The question considered is which pressure brings the density of TaVWN3 (Amm2) to 13.22 g/cm³, with a tolerance of 0.01 g/cm³. It is answered by PET-OMAD-S calculations in UPET. The search is restricted to the computed settings, namely 0, 1.5, 3 and 6 GPa.

Starting at 0 GPa, the value obtained is 12.99 g/cm³. As pressure raises the density, and the value obtained so far was too low, the search continued with 1.5 GPa. The result was 13.05 g/cm³.

A linear estimate from the last two results places the target near 5.7 GPa. The closest setting, 6 GPa, gives 13.22 g/cm³. This is within the tolerance, and the search ends here.